### Strain along [001] under uniaxial stress required for a target volume per atom in HfSO (P2_13)

This record addresses the following question: at which strain along [001] under uniaxial stress does the volume per atom of HfSO (P2_13) reach 15.20 Å³, within 0.02 Å³? The answer is determined by calculations with r2SCAN in the unnamed code. Results exist for the settings -3, -1.5, 0, +1.5 and +3 % only. Intermediate settings were not computed.

Starting at 0 %, the value obtained is 15.28 Å³. As stretching a crystal usually gives it more volume, and the value obtained so far was too high, the search continued with -3 %. The result was 15.11 Å³. A straight line through the last two runs reaches the target at about -1.4 %. The nearest available setting is -1.5 %, which gives 15.19 Å³. The search therefore ends, having required three runs in total.